Selecting a crystal from crystals of space group P3m1 by its net spin moment per atom

To find the crystal among 12 crystals of space group P3m1 whose net spin moment per atom is 1.215 μB, within 0.040 μB, the candidates were calculated one by one with VASP at the r2SCAN+rVV10 level. The crystal structures used here had already been relaxed with rev-vdW-DF2 before these calculations were carried out. Earlier calculations provide the density of states near the Fermi level of all the candidates, and these values are collected in the following table.

| candidate | DOS within 0.2 eV of the Fermi level (states/eV per atom) |
|---|---|
| ReSnS4 | 0.399 |
| Re2Te3Se | 0.461 |
| ZrNbVS6 | 0.396 |
| PdReSe2S2 | 0.436 |
| VMoTe2Se2 | 0.113 |
| VWSe2S2 | 0.115 |
| ZrVMoS6 | 0.311 |
| CrAsCl | 0.739 |
| VGe2SbSe5 | 0.325 |
| TiVPtSe6 | 0.371 |
| VGe2SbTe5 | 0.393 |
| CrSbCl | 0.481 |

Among crystals of space group P3m1, previous results suggest that when the density of states near the Fermi level is higher, the net spin moment per atom is mostly larger too, so this relation was used to select candidates.

I started with ZrNbVS6, and its net spin moment per atom comes out as 0.122 μB. The value is below the target, so the search moves to a candidate with a higher density of states near the Fermi level. This is CrAsCl, whose density of states near the Fermi level is 0.739 states/eV per atom, and it gives 1.195 μB. This value is sufficiently close to the target, so this crystal is the one the search was aiming for.